We determine at what biaxial strain in the (010) plane the in-plane stress of BaBiO3 (C2/m) comes to 4.7 GPa within a tolerance of 0.5 GPa. The calculations are carried out with r2SCAN in VASP. Within the present set of calculations, the setting can take only the values -2.4, -1.2, +1.2 and +2.4 %, and values in between are not accessible.

The search opens with a run at -2.4 %, which gives -5.9 GPa. As the current result is too low and more stretching needs more tensile stress, the search continues on the side this indicates, with -1.2 %. That run gives -2.8 GPa. The linear estimate from the last two runs places the target at roughly +1.7 %, so the next run is made at +1.2 %, the nearest setting available. It gives 2.6 GPa. A straight line through the last two runs reaches the target at about +2.1 %. The nearest available setting is +2.4 %, and there the calculation gives 4.8 GPa. The result therefore agrees with the target of 4.7 GPa within the tolerance, and no further runs are needed.